# Determination of the pressure at which Si3P4 (P6_3/m) attains a specified mean nearest-neighbour distance

For Si3P4 (P6_3/m), the pressure is to be found at which the mean nearest-neighbour distance equals 2.2429 Å within 0.0010 Å. Runs are made with PBE in GPAW. The available settings are restricted to 0, 1, 2, 3 and 4 GPa.

At 0 GPa, a value of 2.2585 Å is obtained.
The current value being too high, the next setting is taken on the side indicated by the fact that pressure usually brings the atoms closer together. At 1 GPa, 2.2504 Å is found.
The last two runs, joined by a straight line, put the target at roughly 1.9 GPa. The run is made at 2 GPa, the nearest available setting, and gives 2.2430 Å.
With this result inside the tolerance, the search is complete after three runs.